The question was which thickness of a film with (10-10) faces brings the minimum direct gap of ZnS (wurtzite) to 4.054 eV, give or take 0.009 eV. I answered it with PBE0@PBE runs in GPAW. All crystal structures come from an earlier relaxation with PBE. The calculations can only be done at 6.7, 10, 13.3 and 16.7 Å, so those are the values to pick from.

The starting point was 10 Å, which gave 4.101 eV. That is too high. One run doesn't tell which way to go, so I ran a second one at 6.7 Å. It gave 4.217 eV. That went the wrong way. So I tried 13.3 Å, on the other side. It gave 4.054 eV. This lies within the tolerance of the target. The search took three runs.

The table below lists every run in order.

| thickness (Å) | minimum direct gap (eV) |
|---|---|
| 10 | 4.101 |
| 6.7 | 4.217 |
| 13.3 | 4.054 |